## Finding the biaxial strain in the (100) plane that gives La2LuY3O9 (Cm) a chosen density

The question now is at which biaxial strain in the (100) plane the density of La2LuY3O9 (Cm) reaches 6.49 g/cm³, to within 0.01 g/cm³. I answer it with SevenNet-0 calculations in SevenNet 0.13.0. Keep in mind that the only settings I am able to compute are -3, -2, -1 and 0 %.

I begin at 0 %, which gives 6.44 g/cm³.

The value so far is too low. Since stretching a crystal usually lowers its density, I move to -1 %, which gives 6.50 g/cm³.

That is within the tolerance, so I stop here.

Interpolating between the runs, I would expect exactly 6.49 g/cm³ at about -0.83 %.